Problem: from 10 films with (11-20) faces, find a crystal with a surface energy of 0.26 J/m² (tolerance 0.03 J/m²). The surface energy is computed with PET-MAD-S 1.6 in UPET 0.3.1 for one candidate at a time. The mean nearest-neighbour distance of each candidate is known from earlier calculations and is listed below.

```
candidate        crystal structure    film  mean nearest-neighbour distance (Å)
GaInSb2(11-20)                 R3m   6.7 Å                                2.689
Zn2SeS(11-20)                  R3m   7.8 Å                                2.311
SnPb2Se3(11-20)              P-3m1   8.5 Å                                2.807
SrCaBr4(11-20)                R-3m  10.4 Å                                2.957
AlGaB2N4(11-20)               P3m1   7.2 Å                                1.598
WMoC2(11-20)                 P-6m2   4.3 Å                                2.077
Ga3Sb2As(11-20)               P3m1   8.5 Å                                2.540
Al2GaAs3(11-20)               P3m1   8.0 Å                                2.432
Si2GeC(11-20)                  R3m   8.4 Å                                2.000
InAuTe2(11-20)                P3m1   9.1 Å                                2.723
```

For films with (11-20) faces, earlier results suggest that a larger mean nearest-neighbour distance usually comes with a lower surface energy, so the choice follows that trend. We start with WMoC2(11-20), which gives 3.77 J/m². The value is too high. Moving to a larger mean nearest-neighbour distance, we calculate SrCaBr4(11-20), whose mean nearest-neighbour distance is 2.957 Å, and obtain 0.24 J/m². Its result lies within the tolerance, so this is the crystal that was looked for.